## Screening crystals that contain germanium for a chosen formation energy

I searched 10 crystals that contain germanium for one with a formation energy of -2.7000 eV/atom, allowing 0.0900 eV/atom either way. The formation energy of each candidate came from a separate MACE-MPA-0 calculation in MACE 0.3.16.

Earlier calculations give the volume per atom for every candidate, listed here:

```
candidate         volume per atom (Å³)
Ge2N2O (Imm2)                    14.12
SiGe5N8 (Pm)                     12.30
Ta3Si4Ge2 (Fmm2)                 15.17
TiVGe (I4/mmm)                   15.13
Si5Ge2Sn (Pm)                    22.73
Si3GeC2 (I-4m2)                  13.31
SiGe5Sn2Pb2 (C2)                 28.44
Si3Ge2Sn3C4 (Cm)                 16.73
Zr2SiGeO8 (Imm2)                 11.12
Mg2GeH2O5 (Imm2)                 12.81
```

For crystals that contain germanium, earlier results suggest a trend: the volume per atom and the formation energy tend to rise together, so those with a larger volume per atom mostly have a higher formation energy. This guides which one to pick. Starting with Ge2N2O, the calculated formation energy is -0.6080 eV/atom. This is more than the target, which points toward a smaller volume per atom. Zr2SiGeO8, with 11.12 Å³, gives -2.7465 eV/atom. That is close enough to -2.7000 eV/atom, so the search stops with this crystal.